Finding the biaxial strain in the (001) plane that gives B3Sb2As (Imm2) a chosen volume per atom

The goal is the biaxial strain in the (001) plane at which B3Sb2As (Imm2) has a volume per atom of 16.71 Å³, to within 0.02 Å³. Each run uses MACE-MPA-0 in MACE 0.3.16. Only -1.5, -0.75, 0, +0.75 and +1.5 % are open to calculation.

The first run, at 0 %, gives 16.82 Å³. So far the result is too high. We know that stretching a crystal usually gives it more volume. That points to −0.75 %, which gives 16.70 Å³. This meets the target, 16.71 Å³, within the tolerance. The search took two runs.